One candidate at a time, the band gap is calculated with PBE+D3(BJ) in CP2K 2026.2 until one of 12 crystals that contain tellurium gives 0.694 eV within 0.030 eV.

Earlier calculations give the following formation energy for the candidates.

| candidate | structure | formation energy (eV/atom) |
|---|---|---|
| Bi3Te2S | P-3m1 | −0.241 |
| GaSbTe2Se | R3m | −0.209 |
| MgHg5Te3Se3 | P3m1 | −0.300 |
| BPTe4 | I222 | 0.331 |
| Bi4TeSe4O | Cm | −0.442 |
| Bi2TeO2 | I4/mmm | −0.952 |
| Ca2TeSe | P4/nmm | −1.913 |
| Na4MgTe2Cl2 | I4/mmm | −1.263 |
| Cd3Te2Se | P31m | −0.499 |
| Bi2Sb2Te5S | Pm | −0.215 |
| Zn3Te2Se | P3m1 | −0.472 |
| MgZn2Cd2Te5 | R3m | −0.528 |

For crystals that contain tellurium, formation energy and band gap have mostly moved in opposite directions in earlier results: a higher formation energy, a smaller band gap. Candidates are picked accordingly.

1. First candidate: Cd3Te2Se, with a band gap of 0.416 eV.
2. Being below the target, this result points to a crystal with a lower formation energy. Bi2TeO2, whose formation energy is −0.952 eV/atom, gives 0.000 eV.
3. Contrary to the expected trend, Bi2TeO2 ends up further from the target. The formation energy does not account for everything. A lower formation energy should raise the result. Candidate Ca2TeSe (−1.913 eV/atom) gives 1.499 eV.
4. Straight-line estimate: formation energy −1.397 eV/atom. Next: Na4MgTe2Cl2, at −1.263 eV/atom. Result 0.686 eV.

The target was 0.694 eV, and this crystal meets it. Search stopped after four runs.